**Biaxial strain in the (001) plane needed for a chosen volume per atom in SiGeO4 (I4_1md)**

This search uses rigid-ion Morse in LAMMPS to find out at which biaxial strain in the (001) plane the volume per atom of SiGeO4 (I4_1md) comes to 9.067 Å³, within 0.030 Å³. Runs can be done only at -3, -1.5, 0, +1.5 and +3 %, and at no other settings.

We start at -1.5 %, which gives 8.728 Å³.

The current value is too low. It is known that stretching a crystal usually gives it more volume, so +1.5 % is the sensible next setting. It gives 9.074 Å³.

That falls within tolerance, which finishes the search in two runs.

By interpolation, the setting for exactly 9.067 Å³ would be about +1.44 %.